### Search over pressure for a chosen phonon-limited hole mobility at 300 K of BN (zinc blende)

This search looks for the pressure at which the phonon-limited hole mobility at 300 K of BN (zinc blende) equals 390.4 cm²/(V s) within 3.0 cm²/(V s). Each run is a PBEsol calculation in Quantum ESPRESSO. For the mobility, the bands were fitted to HSE06 in VASP, and the electron–phonon couplings come from a GGA in Quantum ESPRESSO. Calculations can be run at 0, 2, 4, 6 and 8 GPa, but not at values in between or beyond these.

The first run, at 0 GPa, gives 341.8 cm²/(V s). Run one was made at the extreme setting and fell short of the target. With the remaining settings all on one side, 4 GPa came next. Its result was 368.9 cm²/(V s). A linear estimate from the last two runs puts the target near 7.2 GPa, so I run at 8 GPa, the closest setting available. It gives 397.8 cm²/(V s). Since the target falls between the values at 4 GPa and 8 GPa, I try 6 GPa next and get 382.7 cm²/(V s). No setting meets the target. Settings 6 GPa and 8 GPa are neighbours, and 390.4 cm²/(V s) falls between their results, yet both miss by more than the tolerance. I report 8 GPa as the closest, at 397.8 cm²/(V s), and note that linear interpolation puts the target near 7.0 GPa.